Which of 9 point defects in crystals that contain zirconium had a substitution energy of 3.775 eV, within 0.200 eV? To find out, we calculated the substitution energy of one candidate at a time, using rVV10 in the unnamed plane-wave code. For each candidate, the change in volume per atom was available from earlier calculations, and we gathered these values into the table below.

\begin{tabular}{lrrr}
\hline
candidate & crystal structure & defect & change in volume (\%) \\
\hline
ZrS2 & CdI2 type & Mo-doped, cell of 27 atoms & -2.129 \\
ZrI2Cl2 & P2/c & Br-doped, cell of 30 atoms & 0.702 \\
ZrSnS4 & P-3m1 & Ti-doped, cell of 24 atoms & -1.796 \\
ZrTiSe4 & P2/m & Cl-doped, cell of 24 atoms & 0.070 \\
ZrHf3S8 & P-3m1 & Y-doped, cell of 36 atoms & 0.497 \\
ZrMo3Te8 & Pm & Br-doped, cell of 24 atoms & 0.560 \\
Zr2HfTe2Se2S2 & C2 & Sb-doped, cell of 27 atoms & 0.210 \\
Zr2TiWTe8 & P-1 & Sc-doped, cell of 36 atoms & 0.261 \\
Zr3TiTe7Se & P3m1 & P-doped, cell of 36 atoms & -0.935 \\
\hline
\end{tabular}

We used a trend seen in earlier results for point defects in crystals that contain zirconium: those with a larger change in volume per atom mostly had a lower substitution energy. This guided which candidate we picked. As the first candidate we took Sc-doped Zr2TiWTe8. The result was -0.454 eV. Since the value was too low, the next candidate needed a smaller change in volume per atom. We took Mo-doped ZrS2 (-2.129 %), which gave 3.742 eV. This was the crystal we had been looking for, so the search stopped here.